Locating a target ionisation energy among films with (110) faces

To identify which of 13 films with (110) faces reaches an ionisation energy of 5.43 eV, within 0.10 eV, the candidates are calculated in turn with LDA in CP2K. All calculations were performed on structures relaxed with PBEsol. For each candidate, the band gap from earlier calculations is shown in the table.

| candidate | crystal structure | film | band gap (eV) |
|---|---|---|---|
| YScInN3(110) | I4mm | 9.3 Å | 0.863 |
| GaP(110) | zinc blende | 21.1 Å | 0.936 |
| MgSiP2(110) | I-42d | 12.2 Å | 1.143 |
| LaSO(110) | Cmce | 8.0 Å | 1.806 |
| Sc2InN3(110) | I4/mmm | 4.5 Å | 0.997 |
| SnPb4Se5(110) | I4/mmm | 12.1 Å | 0.597 |
| GaN(110) | zinc blende | 9.5 Å | 1.554 |
| NaAgCl2(110) | P4/mmm | 5.5 Å | 1.477 |
| CdF2(110) | fluorite | 21.0 Å | 2.542 |
| ZrGeTe4(110) | Cmc2_1 | 3.8 Å | 1.028 |
| Si2N2O(110) | – | 9 Å, N at the surface | 3.839 |
| Sc3In2N5(110) | I4/mmm | 6.8 Å | 0.729 |
| Sc3AlInN5(110) | I4mm | 6.7 Å | 0.957 |

It is known from earlier results for films with (110) faces that the ionisation energy is mostly higher when the band gap is larger. The search is directed accordingly. The search starts with Sc3In2N5(110), giving 4.46 eV. The value lies below the target. The next candidate, GaN(110), has a larger band gap (1.554 eV) and yields 6.12 eV. A band gap of about 1.211 eV is estimated for the target by a straight line through the last two points. MgSiP2(110), with 1.143 eV, comes nearest and yields 5.68 eV. From a linear estimate through the last two results, the target corresponds to a band gap of about 0.909 eV. The closest remaining candidate is GaP(110), with 0.936 eV, which yields 5.40 eV. With this result, the search is concluded. This crystal meets the target.